For LaSb (rock salt), we ask which share of Sb replaced by Bi gives a density of 7.6 g/cm³, with a tolerance of 0.1 g/cm³, and answer it with PET-OMAD-S runs in UPET 0.3.1. Runs can be performed at 0, 25, 50, 75 and 100 %, but not at any intermediate setting.

At 100 %, the first result is 8.1 g/cm³.

Starting from an extreme setting, the first result came out too high. This leaves the settings on one side only, and the next run, with 75 %, yields 7.6 g/cm³. This is within the tolerance, so the search ends here after two runs.